This search looks for the share of Ti replaced by Cd that gives BaTiO3 (Amm2) a lattice parameter a of 4.021 Å ± 0.005 Å. The runs are made with PBEsol in the unnamed code. Results can be obtained at 0, 8.33, 12.5 and 25 % only.

The first run is at 25 % and gives 4.041 Å. At the extreme setting of the first run, the value is too high. This leaves settings on one side only. The search moves to 12.5 %. It gives 4.018 Å. This is within the tolerance. The search ends. Interpolation between the runs puts exactly 4.021 Å at about 14.13 %.